The aim is to identify one of 16 crystals of space group P-4m2 with a minimum direct gap of 0.9 eV, accurate to 0.1 eV, and PBE calculations in CP2K are carried out candidate by candidate.

The table below lists the mean nearest-neighbour distance of each candidate, taken from earlier calculations.

```
candidate   mean nearest-neighbour distance (Å)
HfTi3O8                                  1.9353
Mg2TeS                                   2.5907
Cd2TeSe                                  2.7579
Mg4Te3Se                                 2.7639
Cd2TeS                                   2.6823
ScInN2                                   2.1342
MgCdTe2                                  2.8337
Zn2TeS                                   2.4803
RbMgScN2                                 2.3519
ZrTiPd2Sn2                               2.7357
ScAlN2                                   1.9782
YGaP2                                    2.5141
ZnCdSe2                                  2.5539
ScGaN2                                   2.0316
ZrHf3Se8                                 2.6792
RbCaScN2                                 2.4879
```

The choice of candidates was guided by earlier results for crystals of space group P-4m2, in which a larger mean nearest-neighbour distance is mostly accompanied by a smaller minimum direct gap. The search starts with Cd2TeS, for which the calculation gives 0.4 eV. As the result falls short of the target, the search turns to a crystal with a smaller mean nearest-neighbour distance, namely YGaP2 (2.5141 Å), and obtains 0.5 eV. Since the target is undershot, the next candidate is RbMgScN2, whose mean nearest-neighbour distance is smaller at 2.3519 Å, and it returns 2.2 eV. A straight line through the last two results puts the target at a mean nearest-neighbour distance of about 2.4759 Å. Of the remaining candidates, Zn2TeS comes nearest with 2.4803 Å, and it gives 0.8 eV. This crystal is therefore the one that was sought, and the search ended there.